We look for the share of Ca replaced by Mg that brings the mean nearest-neighbour distance of CaF2 (fluorite) to 2.201 Å, allowing a tolerance of 0.010 Å. The calculations use MACE-MPA-0 in MACE. Since calculations could be done at 0, 25, 50, 75 and 100 % only, the question must be answered among these values.

At 100 %, the starting point, the result is 2.152 Å.
Too low at the outermost setting: the remaining candidates all lie on one side. Moving to 50 %, we obtain 2.251 Å.
Drawing a straight line through the last two results, we expect the target near 75 %. We therefore run at 75 %, the closest available setting, and obtain 2.205 Å.
That is close enough to 2.201 Å, and the search stops after three runs.